This search looks for the thickness of a film with (100) faces that gives TiPdSi2 (Pmn2_1) a surface energy of 1.388 J/m². The tolerance is 0.008 J/m². Each run uses PBEsol in GPAW. Only 3.9, 5.9, 7.8 and 9.8 Å can be used. Other settings are not available for runs.

The search starts at 9.8 Å. The result is 1.298 J/m².
No setting lies past the one used first. That first value was too low. The search can therefore move in one direction only. It moves to 7.8 Å, which gives 1.352 J/m².
The value moved toward the target but stopped short. So the next run goes further, to 5.9 Å. The result is 1.390 J/m².
The result meets the target of 1.388 J/m² within the tolerance. The search stops after three runs.

The table lists all runs described above. They appear in the order they were made.

| thickness (Å) | surface energy (J/m²) |
|---|---|
| 9.8 | 1.298 |
| 7.8 | 1.352 |
| 5.9 | 1.390 |